Calculations with rigid-ion Morse, run in LAMMPS, are used to find the biaxial strain in the (001) plane at which GeNi2O4 (spinel) has a density of 5.99 g/cm³ to within 0.01 g/cm³. The choice of setting is confined to -0.75, 0, +0.75 and +1.5 %.

At +1.5 %, the first result is 5.86 g/cm³. The value so far is too low. Since stretching a crystal usually lowers its density, the next setting is 0 %, which gives 5.95 g/cm³.

Drawing a straight line through the last two results gives about -0.67 %, so the next run is at -0.75 %, the nearest setting. It gives 5.99 g/cm³. This is within the tolerance, so the search ends.

Table of runs, in order of execution:

| strain (%) | density (g/cm³) |
|---|---|
| 1.5 | 5.86 |
| 0 | 5.95 |
| -0.75 | 5.99 |